Which of 9 crystals of space group Imma has a band gap of 3.250 eV, within 0.100 eV? We answer this by calculating the band gap with LDA in GPAW 26.7.0, one candidate after the other. The geometries used here come from an earlier relaxation with PBEsol.

Each candidate's mean atomic mass is known in advance. The values are:

\begin{tabular}{lr}
\hline
candidate & mean atomic mass (u) \\
\hline
CdTiO3 & 42 \\
MgIn2O4 & 45 \\
WMoN & 98 \\
ZrAlCu & 61 \\
NbCoCu & 72 \\
MgAl2O4 & 20 \\
AlCuRu & 64 \\
ZnAlGaO4 & 32 \\
MgGa2O4 & 33 \\
\hline
\end{tabular}

In earlier results for crystals of space group Imma, the band gap has mostly been smaller where the mean atomic mass is higher, so the mean atomic mass serves as a guide for picking candidates.

1. For the first candidate, MgGa2O4, the calculation gives 2.624 eV.
2. That is too low, so the next candidate has a lower mean atomic mass: MgAl2O4, with 20 u. It gives 4.697 eV.
3. Fitting a straight line to the last two results places the target at a mean atomic mass of about 29 u. ZnAlGaO4, at 32 u, is the closest of those left, and its result is 3.183 eV.

This crystal therefore meets the target of 3.250 eV, and the search is complete after three runs.